## Finding the share of W replaced by Re that gives W3MoO12 (P4mm) the wanted density

Goal: the share of W replaced by Re that brings the density of W3MoO12 (P4mm) to 6.412 g/cm³, within 0.020 g/cm³. Each run is a calculation with PBE in VASP 6.6.1. The calculations can be set up at 0, 33.3, 66.7 and 100 %, and at no other settings.

The first run, at 0 %, gives 6.066 g/cm³. The starting point was the extreme setting, and the value it produced was too low. Because no setting lies further out, the remaining candidates are all on one side. Running 66.7 % gives 6.334 g/cm³. The straight line through the two latest points crosses the target at roughly 86 %. At 100 %, the nearest setting, the value is 6.423 g/cm³. That is close enough to the target of 6.412 g/cm³, and the search stops after three runs.